## Selecting from crystals that contain germanium by mean nearest-neighbour distance

Among 10 crystals that contain germanium, the search looks for a mean nearest-neighbour distance of 2.5039 Å, within 0.0100 Å. Each candidate receives its own calculation with GFN1-xTB in tblite. For every candidate, the mean atomic mass is already known and appears in the table.

\begin{tabular}{lrr}
\hline
candidate & structure & mean atomic mass (u) \\
\hline
Si2Ge & Cm & 42.93 \\
Si5Ge3 & Pm & 44.79 \\
Si3GeSn2 & Imm2 & 65.72 \\
Si2Ge3Sn5 & Cm & 86.76 \\
Si4GeSn3 & R3m & 67.64 \\
Si3Ge2PbC2 & Pm & 57.59 \\
Si3Ge & C2/m & 39.22 \\
SiGe4Sn3 & P3m1 & 84.34 \\
Si5Ge2Sn3 & R3m & 64.18 \\
GeC & WC type & 42.32 \\
\hline
\end{tabular}

In earlier results for crystals that contain germanium, the mean nearest-neighbour distance is mostly larger when the mean atomic mass is higher. The candidates are chosen with this in mind.

The first candidate is Si2Ge3Sn5. Its mean nearest-neighbour distance is 2.5525 Å. Too high. A candidate with a lower mean atomic mass follows, namely SiGe4Sn3 at 84.34 u, and yields 2.5241 Å. Since the value lies above the target, the search picks Si4GeSn3, whose mean atomic mass of 67.64 u is lower. It gives 2.5200 Å. That is too high, so the next candidate has a lower mean atomic mass: Si3GeSn2, with a mean atomic mass of 65.72 u. It gives 2.5082 Å. This crystal meets the target of 2.5039 Å, so no further candidate follows.